Task: among 12 crystals that contain molybdenum, find one with an elastic constant C11 of 157.49 GPa, within 3.00 GPa. Method: PBE+D3(BJ). Program: VASP. One candidate per run.

The candidates and their formation energy, as known from earlier calculations, are as follows.

| candidate | structure | formation energy (eV/atom) |
|---|---|---|
| Mo2Se3S | P-3m1 | -0.7534 |
| WMoS4 | P-6m2 | -0.9772 |
| Mo2TeSeS2 | R3m | -0.7052 |
| WMoTe4 | P-6m2 | -0.1683 |
| W2Mo2TeS7 | P3m1 | -0.8551 |
| MoAsF | R3m | -0.8167 |
| WMoS2O2 | P-6m2 | -1.2950 |
| MoS2 | P6_3/mmc | -1.0075 |
| MoSeS | P-3m1 | -0.8338 |
| Mo2SeS3 | P3m1 | -0.9190 |
| WMoSe4 | P-6m2 | -0.6161 |
| MoTeSe | P6_3mc | -0.4546 |

The choice uses a trend seen before in crystals that contain molybdenum. Crystals of this kind with a higher formation energy mostly have a lower elastic constant C11.

The search starts with Mo2TeSeS2. Result: 196.31 GPa. Too high. So the next candidate has a higher formation energy. This is WMoSe4, at -0.6161 eV/atom. Result: 193.18 GPa. The last result is too high, so the search moves to a higher formation energy. MoTeSe (-0.4546 eV/atom) gives 159.23 GPa. This is the crystal we were looking for. No further candidate is needed.